The density of WMoSi3Ge (Cm) depends on the biaxial strain in the (001) plane. Which biaxial strain in the (001) plane gives 8.424 g/cm³, within 0.020 g/cm³? PBEsol calculations in VASP are used to find out. Runs are available only at 0, +1, +2 and +3 %.

The first run is at 0 %. It gives 8.811 g/cm³. The value is too high, and stretching a crystal usually lowers its density. So +2 % comes next. It gives 8.548 g/cm³. A straight line through the last two runs reaches the target at about +2.9 %. The nearest setting available is +3 %. It gives 8.422 g/cm³. That is close enough to 8.424 g/cm³. Search done after three runs.

For reference, the table repeats all runs in the order they were carried out.

| strain (%) | density (g/cm³) |
|---|---|
| 0 | 8.811 |
| 2 | 8.548 |
| 3 | 8.422 |